Si7SnC8 (R3m): finding the biaxial strain in the (0001) plane that gives the wanted volume per atom

I wanted the biaxial strain in the (0001) plane at which Si7SnC8 (R3m) has a volume per atom of 11.09 Å³, to within 0.02 Å³. To find it, I ran PBE in VASP 6.6.1. I have -1, -0.5, 0, +0.5 and +1 % to choose from when setting up runs, and nothing in between.

I began with 0 % and got 11.18 Å³.

The result so far is too high. Since stretching a crystal usually gives it more volume, I moved to -0.5 %, which gives 11.08 Å³. That is within the tolerance, so the search ends here.